At which biaxial strain in the (001) plane does the density of SnSiO4 (Cmmm) reach 5.879 g/cm³, within 0.006 g/cm³? Calculations with PET-OMAD-S in UPET are used to find out. The accessible settings are limited to -0.5, 0, +0.5 and +1 %.

The first run, at +1 %, gives 5.795 g/cm³. So far the result is too low. It is known that stretching a crystal usually lowers its density. The search therefore moves to +0.5 %, which gives 5.835 g/cm³. The last two runs, joined by a straight line, meet the target near -0.05 %. Of the available settings, 0 % is closest. It gives 5.875 g/cm³. This meets the tolerance. The search is complete.

Below, the same runs appear in tabular form, earliest first.

| strain (%) | density (g/cm³) |
|---|---|
| 1 | 5.795 |
| 0.5 | 5.835 |
| 0 | 5.875 |